# Which of the crystals of space group P3m1 reaches a target minimum direct gap

The question is which of 13 crystals of space group P3m1 has a minimum direct gap of 0.49 eV, within 0.08 eV. To answer it, the minimum direct gap is calculated with LDA in GPAW 26.7.0, one candidate after the other. All geometries had been relaxed with r2SCAN prior to the calculations reported here.

For every candidate, the mean atomic mass is known in advance and given below.

| candidate | mean atomic mass (u) |
|---|---|
| MgZn2Te3 | 89.64 |
| AlBN2 | 16.45 |
| MgBeSe2 | 47.81 |
| Al5InP6 | 36.30 |
| Mg3HgSe2S2 | 61.95 |
| Al5InN6 | 27.81 |
| Ga3AlAs4 | 66.98 |
| AlGeP | 43.53 |
| WSi2GeO8 | 36.72 |
| Al5InAs6 | 58.27 |
| Al5InSb6 | 81.69 |
| LaAlO3 | 42.78 |
| GaAlSb2 | 85.06 |

Within crystals of space group P3m1, those with a higher mean atomic mass have mostly shown a smaller minimum direct gap in earlier results, and this guides the search.

1. Calculating Al5InP6 first gives a minimum direct gap of 1.56 eV.
2. This is too high, so a crystal with a higher mean atomic mass is tried next: MgBeSe2, whose mean atomic mass is 47.81 u. It gives 2.54 eV.
3. The result for MgBeSe2 moved away from the target, against the rule of thumb, so the mean atomic mass does not account for everything. The search goes on. To bring the value down, the search moves to a higher mean atomic mass. With 81.69 u, Al5InSb6 is chosen, and it gives 0.53 eV.

That matches the target of 0.49 eV, so this is the crystal that was sought.